**A crystal with a chosen electron affinity among films that contain arsenic**

The task is to find, among 11 films that contain arsenic, a crystal whose electron affinity is 3.97 eV within 0.02 eV. Calculations with PW91 in SIESTA treat one candidate after another. Before these calculations, the crystal structures had been relaxed with PBEsol. The candidates and their band gaps, as found in earlier calculations, are these:

```
candidate          crystal structure                    film  band gap (eV)
Al2GaIn2As5(010)                  Cm                   8.3 Å          1.211
Ga2AsN(11-20)                   P3m1                   5.4 Å          0.609
AlGa2AsP2(11-20)                P3m1                   7.8 Å          1.180
Ga2In2As3P(010)                   Cm                   4.1 Å          1.738
ZnSnSbAs(11-20)                  R3m                   8.5 Å          0.295
CdGeAs2(110)                   I-42d                   8.4 Å          0.615
LiAsSe2(010)                      Cc                  10.8 Å          0.827
InAs(110)                zinc blende                   6.5 Å          0.459
GaIn2SbAs2(11-20)               P3m1                   6.5 Å          0.343
Si4AsN3O2(110)                     –  9 Å, As at the surface          0.872
VZn2BAs4(100)                    I-4                   5.3 Å          0.292
```

Among films that contain arsenic, a larger band gap has mostly gone with a smaller electron affinity in earlier results, and the search uses this.

Starting with InAs(110), we obtain an electron affinity of 4.42 eV.

Too high. The next candidate should have a larger band gap, so we take AlGa2AsP2(11-20) (1.180 eV). Its result is 4.06 eV.

Based on a straight line through the last two values, the target lies at a band gap of approximately 1.360 eV. The closest candidate not yet calculated is Al2GaIn2As5(010), at 1.211 eV, and its result is 3.89 eV.

No crystal meeting the condition was found in three runs. Taken together with the guiding rule, the results narrow the wanted band gap to the interval between 1.180 eV and 1.211 eV. The untried candidates all lie outside it, so the search ends. The closest value obtained was 3.89 eV, for Al2GaIn2As5(010).